This section determines the biaxial strain in the (10-10) plane that brings the Fermi velocity of TiWPC (R3m) to 3.730 ×10⁵ m/s, to within 0.020 ×10⁵ m/s, using PBEsol as implemented in the unnamed code. Calculations are available only at the settings 0, +1.2, +2.4 and +3.6 %.

At 0 %, the first calculation yields 3.917 ×10⁵ m/s.

First run: extreme setting, value too high. Only the settings on one side remain, so +2.4 % comes next. Result: 3.731 ×10⁵ m/s.

This meets the target of 3.730 ×10⁵ m/s within the tolerance, and the search concludes after two runs.